**Finding a crystal with a target minimum direct gap among crystals of four elements**

Among 12 crystals of four elements, we search for one with a minimum direct gap of 2.2 eV, within 0.1 eV, calculating each candidate in turn with PBE+D3(BJ) in VASP.

The table below shows the volume per atom of every candidate, taken from earlier calculations.

```
candidate          volume per atom (Å³)
ScAl2AsP2 (P-6m2)                  24.2
Bi3SbTe3S3 (Pm)                    28.9
ZrHfTiS6 (P3m1)                    20.5
NbAgSe2O7 (Cmcm)                   14.1
Sc2HgTe2S2 (R3m)                   28.2
GaSbI3Cl3 (P3)                     33.0
Ti3SnN4Cl4 (Cmm2)                  17.3
AgPH2O2 (C2/m)                     13.2
MgPbSeS (P3m1)                     27.1
GaIn5Se4S2 (Cm)                    27.5
MgAlGaS4 (R3m)                     19.9
CaInH2N (P-6m2)                    19.4
```

Earlier data on crystals of four elements suggest that the volume per atom and the minimum direct gap move apart: a larger volume per atom mostly comes with a smaller minimum direct gap. The choice of candidates follows this.

The search starts with CaInH2N. Its minimum direct gap is 0.6 eV. That is too low, so we pick a crystal with a smaller volume per atom: AgPH2O2, with 13.2 Å³. It gives 2.6 eV. Drawing a straight line through the latest two points, we expect the target at a volume per atom of about 14.4 Å³. NbAgSe2O7, with 14.1 Å³, is the nearest choice and returns 1.5 eV. The search rule and the data collected over three runs agree on where to look: a volume per atom between 13.2 Å³ and 14.1 Å³. The list of untried candidates, however, holds nothing in that interval, and the search ends there. Of all the crystals tested, AgPH2O2 comes closest, with 2.6 eV.